Which of 12 crystals that contain tellurium has a mean nearest-neighbour distance of 2.77 Å, within 0.02 Å? The mean nearest-neighbour distance is calculated for one candidate at a time with r2SCAN+D3(BJ) in VASP.

As a guide, the mean atomic mass of each candidate, already known, is listed in the following table.

```
candidate            mean atomic mass (u)
Na4SrTe2F2 (P4/mmm)                  52.5
BiSbTeSe2 (Cm)                      123.3
Te2C (Pbcn)                          89.1
Bi2Te2O (C2/m)                      137.8
TeBr4 (I4_1/amd)                     89.4
Sb2Te3 (R-3m)                       125.3
Hf2TeSeS2 (P3m1)                    104.6
ScSbTe2Se (P2_1/m)                  100.2
Al8Te2Se3S3 (Cm)                     50.3
Ti2Te5Se (Pm)                       101.6
Sb4Te5Se (C2/m)                     120.4
LaTe2 (Pmmn)                        131.4
```

The choice of candidates is guided by a trend seen in earlier results for crystals that contain tellurium: where the mean atomic mass is higher, the mean nearest-neighbour distance is mostly larger as well.

Bi2Te2O is calculated first, and its mean nearest-neighbour distance is 2.81 Å. Since the value is too high, the next crystal should have a lower mean atomic mass. The choice is LaTe2, at 131.4 u, and it yields 3.28 Å. With LaTe2 the value moved away from the target, contrary to the rule of thumb. The mean atomic mass evidently does not decide everything, and the search goes on. Because the last result exceeds the target, TeBr4 is taken next for its lower mean atomic mass of 89.4 u. Its result is 2.63 Å. Joining the last two results by a straight line gives a mean atomic mass of roughly 98.4 u for the target. The nearest candidate left is ScSbTe2Se (100.2 u), and it gives 2.76 Å. That is within the tolerance, so this is the crystal the search was meant to find.